A target bulk modulus among crystals that contain zirconium

We search 16 crystals that contain zirconium for a bulk modulus of 156.13 GPa within 6.00 GPa, calculating each candidate separately with PET-OMat-S+D3(BJ) in UPET. Earlier calculations supply these values of the volume per atom for the candidates:

| candidate | volume per atom (Å³) |
|---|---|
| ZrHf3Se8 (P-3m1) | 24.3 |
| ZrHfSi2S2 (Imma) | 16.4 |
| ZrTiCo2Bi2 (P-4m2) | 18.6 |
| ZrPt2S6 (P-31m) | 20.4 |
| ZrSeS (P3m1) | 23.2 |
| Cs4ZrHfIBr11 (Cm) | 36.6 |
| ZrPtSi (half-Heusler) | 18.6 |
| Zr2HfSeS5 (P3m1) | 22.2 |
| ZrHf3Si4S4 (I4mm) | 16.3 |
| ZrSiC2 (P6_3mc) | 13.2 |
| Zr2TiZn3N6 (P31m) | 11.7 |
| ZrHfSn3Se5S5 (P3m1) | 23.8 |
| Zr3Si3N8 (R-3m) | 10.9 |
| ZrHfSnSe6 (P312) | 25.0 |
| ZrS2 (CdI2 type) | 21.8 |
| ZrSnSe2S2 (Pm) | 23.9 |

In earlier results, crystals that contain zirconium whose volume per atom is larger mostly show a bulk modulus that is lower. The choice of candidates relies on this. The first candidate is ZrHfSn3Se5S5, with a bulk modulus of 36.42 GPa. Since the value is too low, we move to a smaller volume per atom and calculate ZrSiC2 (13.2 Å³), which yields 159.44 GPa. The result falls within the tolerance of the target, so this crystal is the one sought, found after two runs.